Looking for the pressure that gives Sn3PbTe4 (Pm-3m) a volume per atom of 29.464 Å³ (within 0.200 Å³). Using HSE06 in VASP. We can compute at 0, 1.5, 3 and 6 GPa and at no other settings.

At 3 GPa the value is 30.779 Å³. So far the value is too high. We know that pressure lowers the volume per atom. That points to 6 GPa, which gives 29.348 Å³. The result is within the tolerance. The search is finished after two runs. Interpolating between runs, exactly 29.464 Å³ would come at about 5.76 GPa.